A crystal of specified band gap from crystals that contain bromine

Target: a band gap of 1.10 eV within 0.08 eV, among 10 crystals that contain bromine. Each candidate is calculated in turn with PBE in VASP.

For each candidate, the formation energy from earlier calculations is as follows.

\begin{tabular}{lrr}
\hline
candidate & structure & formation energy (eV/atom) \\
\hline
Rb2CaZnBr6 & Fm-3m & -1.629 \\
Rb3BrCl2 & P-6m2 & -1.892 \\
CuAgIBr & R3m & -0.344 \\
Mn2PBr & R-3m & -0.349 \\
In2BrCl & P4/mmm & -0.748 \\
TaBrO2 & P4/mmm & -2.132 \\
Rb2SnBr3Cl3 & Fmm2 & -1.407 \\
CsScPBr & R3m & -1.241 \\
Cs2LiSbBr6 & Amm2 & -1.361 \\
Cs2Sn2Br3Cl3 & Pmmm & -1.400 \\
\hline
\end{tabular}

Among crystals that contain bromine, those with a higher formation energy have mostly had a smaller band gap in earlier results, and the choice of candidates follows this.

Rb3BrCl2 comes first and gives 4.23 eV. This is too high, so a crystal with a higher formation energy comes next: CuAgIBr, with -0.344 eV/atom. It gives 0.67 eV. A straight line through the last two results puts the target at a formation energy of about -0.531 eV/atom. Of those left, Mn2PBr comes nearest (-0.349 eV/atom) and gives 0.67 eV. Since the value is too low, the search moves to a lower formation energy: CsScPBr (-1.241 eV/atom), giving 1.80 eV. By a straight line through the last two results, the target lies at a formation energy of about -0.688 eV/atom. In2BrCl (-0.748 eV/atom) is nearest and yields 1.13 eV. The result is within the tolerance, and this crystal is the one sought.